Using ABINIT 10.8.3 with LDA, 12 crystals that contain magnesium are screened one at a time for a minimum direct gap of 3.041 eV, within 0.100 eV. Structures used here had been relaxed beforehand with PBEsol. Already available for all candidates is the mean atomic mass, shown below.

```
candidate  structure  mean atomic mass (u)
MgSiP2         I-42d                 28.58
MgH2            Pnma                  8.77
Mg2SeS          P3m1                 39.91
Mg2CdN2        P-3m1                 37.81
MgZnO2          R-3m                 30.42
MgZnSeS         P3m1                 50.18
MgSiN2         I-42d                 20.10
CaMg2N2        P-3m1                 23.34
MgZnO2            Cm                 30.42
MgH2            Pbcn                  8.77
Mg2GeH2O5       Imm2                 20.33
Mg6WSeO12        R-3                 30.03
```

As earlier results for crystals that contain magnesium show, a higher mean atomic mass usually means a smaller minimum direct gap. Candidates are chosen with this in mind.

First up is MgZnSeS, at 1.512 eV. With the result too low, the search moves to MgZnO2 (R-3m), whose mean atomic mass is 30.42 u, a lower value. It yields 2.983 eV. Since this crystal fits, the search stops after two runs.